The task is to find the pressure at which InCuAg (P-6m2) has a density of 9.69 g/cm³, within 0.05 g/cm³. The calculations use PET-MAD-S 1.6 in UPET 0.3.1. Runs are possible only at 0, 3, 6 and 9 GPa.

The first run is at 0 GPa and gives 9.26 g/cm³. So far the value is too low. It is known that pressure raises the density. This points to 6 GPa as the next setting. The result is 9.83 g/cm³. The target lies between the results at 0 GPa and 6 GPa. So the next run is at 3 GPa, between them. It gives 9.56 g/cm³. The search ends without a match. Between the neighbouring settings 3 GPa and 6 GPa, the results bracket 9.69 g/cm³. Neither is close enough. The best is 3 GPa, with 9.56 g/cm³. A straight line puts the target at about 4.4 GPa.